The aim is to identify, among 13 crystals that contain oxygen, one with a Young's modulus of 427.0 GPa within 8.0 GPa, and to this end the candidates are calculated one at a time with r2SCAN in the unnamed code.

Previous calculations supply the formation energy of all candidates considered here, which are listed in the following table.

\begin{tabular}{lr}
\hline
candidate & formation energy (eV/atom) \\
\hline
GdGa3O6 (C2/m) & -2.4042 \\
Ba2MgTeO6 (Fm-3m) & -2.5212 \\
CaRuO3 (cubic perovskite) & -1.9286 \\
BaSr2MgGe2O8 (P-3m1) & -2.7086 \\
NbPbO3 (cubic perovskite) & -2.1715 \\
MgZnSn2O6 (R3) & -2.0160 \\
TaBO4 (I4\_1/amd) & -2.9301 \\
ScGa11Ge6O30 (P1) & -2.0319 \\
Ga2MoO6 (P4\_2/mnm) & -2.0110 \\
SnPb5O8 (P4\_22\_12) & -1.3548 \\
Ge2CO6 (C2) & -1.4876 \\
Mg2ZnHg3O6 (C2/m) & -1.4459 \\
SiCO4 (C222\_1) & -1.9512 \\
\hline
\end{tabular}

Earlier results for crystals that contain oxygen show that those with a higher formation energy mostly have a lower Young's modulus, and this trend guides the choice of candidates.

The first candidate is BaSr2MgGe2O8, and its Young's modulus is calculated to be 153.0 GPa. Because the value is below the target, TaBO4 is tried next, since its formation energy of -2.9301 eV/atom is lower. It returns 432.1 GPa. This crystal thus meets the target of 427.0 GPa, which concludes the search.